Finding the pressure that gives TaAlO4 (Cmmm) a target lattice parameter a

Calculations with PBEsol in SIESTA 5.4.2 are used to find out at which pressure the lattice parameter a of TaAlO4 (Cmmm) equals 6.33 Å, to within 0.01 Å. Only the settings 0, 3, 6 and 9 GPa can be computed.

The search starts at 0 GPa, where the result is 6.38 Å. The current result is too high. Since pressure usually shortens the lattice parameters, the next setting is chosen on the side that corrects this, which is 3 GPa. It gives 6.36 Å. The last step helped without going far enough, so the search goes on to 6 GPa. There the result is 6.33 Å. That is close enough to the target of 6.33 Å, and the search stops after three runs.